To find the pressure that gives Cu3Pt (Cu3Au type) a lattice parameter a of 3.684 Å (within 0.004 Å), we ran a series of PBE calculations in Quantum ESPRESSO 7.5. Only the settings 0, 3, 6, 9 and 12 GPa can be used here, so any value in between has to be judged from these runs.

Run 1 is at 0 GPa and yields 3.723 Å. The current value is too high, and pressure usually shortens the lattice parameters. This points to 3 GPa as the next setting. The run gives 3.704 Å.

Fitting a straight line to the last two runs gives about 6.2 GPa. The nearest available setting, 6 GPa, yields 3.685 Å. This falls inside the tolerance, so no further runs are needed. In total the search took three runs.